**Searching crystals that contain mercury for a target effective hole mass**

Among 10 crystals that contain mercury, I want one whose effective hole mass is 0.58 mₑ, within 0.01 mₑ. I run PBEsol in GPAW 26.7.0, one candidate after another. Each candidate's minimum direct gap, taken from earlier calculations, is shown below.

| candidate | minimum direct gap (eV) |
|---|---|
| Zn2CdHgTe4 (Cm) | 0.45 |
| ZnHgSiSe2S2 (P-4) | 1.40 |
| MgHgSe2 (P3m1) | 0.32 |
| MgHgS2 (R3m) | 0.76 |
| Cu2HgSiS4 (I-42m) | 0.51 |
| Hg2PbSeS2 (I-4m2) | 0.50 |
| Ag2HgGeS4 (I-4) | 0.34 |
| CdHg2Te3 (C2) | 0.57 |
| Cd4HgS5 (Imm2) | 0.65 |
| Cd5HgSe3S3 (Cm) | 0.44 |

Previous results for crystals that contain mercury link minimum direct gap and effective hole mass. Those with a larger minimum direct gap mostly have a larger effective hole mass, and I choose on that basis.

I start with Cu2HgSiS4. Its effective hole mass comes out at 0.33 mₑ.

That is below the target. Next is Cd4HgS5, with a larger minimum direct gap of 0.65 eV. Result: 0.21 mₑ.

The result for Cd4HgS5 moved away from the target, against the rule of thumb. So the minimum direct gap is not all that counts. I continue. Since the value lies below the target, I choose a crystal with a larger minimum direct gap. This is ZnHgSiSe2S2 (1.40 eV), which gives 0.58 mₑ.

This is the crystal I was looking for.